For Ge2Sb2Te5 (P-3m1), the question is which strain along [11-20] under uniaxial stress gives a transverse strain of 0.6 %, within 0.1 %. Calculations with optB88-vdW, run in CP2K, are used to answer it. Calculations are available only at the following settings: -2, -1, +1 and +2 %.

Run one is made at +2 %. It gives -0.6 %.

The value so far is too low. Since a crystal that is stretched in one direction usually shrinks across it, the next setting to try is -1 %, which gives 0.3 %.

A linear estimate from the last two results puts the target near -2.0 %. We run the closest available setting, -2 %, and obtain 0.6 %.

The value of 0.6 % at -2 % meets the target of 0.6 %, so the search is complete after three runs.